### Finding the wanted electron affinity among films that contain oxygen

This exercise looks for an electron affinity of 2.68 eV, within 0.20 eV, among 11 films that contain oxygen. Candidates are run one after the other with LDA in CP2K.

Previous calculations provide the band gap of each candidate. The table lists them.

| candidate | crystal structure | film | band gap (eV) |
|---|---|---|---|
| HgSO4(100) | Pmn2_1 | 9.8 Å | 1.319 |
| ScAsO4(110) | I4_1/amd | 4.8 Å | 3.299 |
| Al2Ge2O7(001) | C2/c | 4.6 Å | 3.476 |
| AlGaO3(001) | C2/m | 11.1 Å | 1.930 |
| Mn2As2O7(110) | C2/m | 10.4 Å | 0.690 |
| ScZnAlO4(11-20) | R3m | 4.9 Å | 2.490 |
| Al2O3(100) | C2/m | 11.4 Å | 4.514 |
| Ti2SeO3(101) | – | 10 Å, Se at the surface | 0.854 |
| MgSnO3(0001) | R-3 | 4.7 Å | 3.086 |
| SnSO(001) | P2_13 | 11.5 Å | 0.941 |
| SnO2(001) | Pbcn | 7.9 Å | 0.692 |

Within films that contain oxygen, earlier results show that the electron affinity is mostly smaller when the band gap is larger. Candidates are chosen with this in mind.

The search begins with ScAsO4(110), which gives 4.75 eV. The result exceeds the target. We pick a crystal with a larger band gap, Al2O3(100) at 4.514 eV, and obtain 2.65 eV. With this result the target of 2.68 eV is met, and the search among the crystals is complete.